Out of 11 crystals that contain potassium, I want one whose minimum direct gap comes to 0.77 eV within 0.10 eV. The calculations use PBE in GPAW, and I do them for one candidate at a time. Before these calculations, all structures had been relaxed with PBEsol.

The table below gives the known mean atomic mass of each candidate.

| candidate | mean atomic mass (u) |
|---|---|
| RbKCu2O4 (Amm2) | 39.46 |
| K5AgS3 (P-62m) | 44.39 |
| K5CuSe3 (P-62m) | 55.11 |
| KCdAs (P4/nmm) | 75.48 |
| KF (rock salt) | 29.05 |
| K2TaNbO6 (R3m) | 44.80 |
| K2VAgSe4 (Fddd) | 69.11 |
| K3Na3Cu6As4 (Cm) | 54.20 |
| K2AuAs (Cmcm) | 87.52 |
| KYHg2Cl8 (Cm) | 67.73 |
| KLaC2O6 (Cm) | 29.80 |

Earlier results for crystals that contain potassium show that those with a higher mean atomic mass mostly have a smaller minimum direct gap. This relation guides the choice among the candidates.

Starting with K5AgS3, I obtain a minimum direct gap of 1.26 eV. The value lies above the target, which points to a higher mean atomic mass. The next candidate is K3Na3Cu6As4, with 54.20 u, and it yields 0.76 eV. This crystal meets the criterion, so I stopped after two runs.